### Search over share of Se replaced by S for a target Young's modulus of InCuSe2 (I-42d)

For InCuSe2 (I-42d), the share of Se replaced by S is varied until the Young's modulus comes to 67 GPa, within 1 GPa. The calculations use PBEsol in the unnamed code. Runs are possible at 0, 25, 50, 75 and 100 % only.

Starting at 25 % gives 63 GPa. Too low. To find the direction, a second run follows at 50 %, giving 66 GPa. That meets the target of 67 GPa. Search complete.